Task: find, among 12 crystals of the CsCl type, a crystal whose transverse speed of sound is 2.884 km/s (tolerance 0.100 km/s). Method: r2SCAN+rVV10, program: VASP, one candidate per run. The following table lists the volume per atom of each candidate, known from earlier calculations.

| candidate | volume per atom (Å³) |
|---|---|
| AlRu | 13.23 |
| AlRh | 13.17 |
| MgAu | 17.26 |
| FeCo | 11.31 |
| RbAu | 32.98 |
| MnRh | 13.73 |
| MgAg | 17.75 |
| AlCo | 11.16 |
| TlI | 36.93 |
| CsAu | 37.22 |
| ZrCu | 17.07 |
| HfRu | 16.66 |

In earlier results for crystals of the CsCl type, the volume per atom and the transverse speed of sound mostly move in opposite directions: a larger volume per atom, a lower transverse speed of sound. This trend guides the search among the candidates.

We start with FeCo. The result is 3.702 km/s.

The last result is too high, so the next candidate has a larger volume per atom: MgAg, with 17.75 Å³. It gives 2.339 km/s.

A line through the last two points meets the target at a volume per atom of about 15.17 Å³. MnRh, with 13.73 Å³, lies closest and yields 3.109 km/s.

The value is above the target. The next candidate, HfRu, has a larger volume per atom of 16.66 Å³ and yields 2.836 km/s.

This is the crystal that was looked for. The search took four runs.